For CoIr2RuSi8 (P2/m), the question is which strain along [010] under uniaxial stress yields a volume per atom of 14.735 Å³, within 0.007 Å³. The answer is sought through PBE calculations performed with VASP 6.6.1. Calculations are available only at the following settings: -3, -1.5, 0, +1.5 and +3 %.

Starting at 0 %, the value obtained is 14.814 Å³. At this stage the result is too high. It is known that stretching a crystal usually gives it more volume. The search therefore moves to -3 %, where the value is 14.734 Å³.

The target of 14.735 Å³ is met at -3 %, with 14.734 Å³. The search took two runs. Interpolation between the calculated points gives about -2.96 % for a value of exactly 14.735 Å³.